The aim here is to find the strain along [111] under uniaxial stress at which Si3SnC4 (P-43m) has a band gap of 2.379 eV, within 0.009 eV. The calculations use G0W0@PBE in VASP. For the structures, we relied on a prior relaxation with LDA. Keep in mind that results exist only at -3.6, -2.4, -1.2 and 0 %.

The search begins at 0 %, with a result of 2.424 eV. An extreme setting was tried first. The value there is too high. Only one direction is left open. Setting −2.4 % is run next. It yields 2.314 eV. A linear estimate from the last two runs points to about −1.0 %. We use −1.2 %, the closest setting available, and get 2.377 eV. That result is within the tolerance, which ends the search.